The aim is to find the pressure that brings the volume per atom of Pb2TeSe (P4/mmm) to 30.715 Å³ within 0.100 Å³, using PBE calculations performed in GPAW 26.7.0. The available runs are restricted to the settings 0, 1, 2 and 3 GPa.

At 0 GPa, the first run yields 32.708 Å³. The last value was too high. Because pressure lowers the volume per atom, the search continued at 1 GPa, where the value is 31.977 Å³. The last two results, joined by a straight line, reach the target at roughly 2.7 GPa. At 3 GPa, the nearest available setting, the result is 30.738 Å³. With this result the target of 30.715 Å³ is met within the tolerance, and the search ends.